Which of 9 crystals that contain magnesium has a band gap of 1.14 eV, within 0.10 eV? We calculate the band gap for one candidate at a time, using LDA in SIESTA. These results rest on structures relaxed with PBE, which is another method than the one used here. The table below gives the mean atomic mass of each candidate, which is known in advance.

```
candidate   structure  mean atomic mass (u)
Mg6ZnO7          R-3m                    23
Mg2CrFe        P4/mmm                    39
Mg5SeS4           R3m                    33
Mg3Cd3Te5S       P31m                    90
SrMg2Bi2        P-3m1                   111
MgZnO2           P3m1                    30
Mg3P2O8        P2_1/c                    20
MgGe2PbN4          Cm                    54
MgW              Cmmm                   104
```

A trend from earlier results guides the choice. Among crystals that contain magnesium, those whose mean atomic mass is higher mostly have a band gap that is smaller.

We begin with Mg5SeS4. Its band gap comes out as 2.61 eV. Too high. To bring the value down, we move to a higher mean atomic mass. The next candidate is MgGe2PbN4 with 54 u, and it gives 1.16 eV. The result lies within the tolerance, so we have found the crystal we wanted after two runs.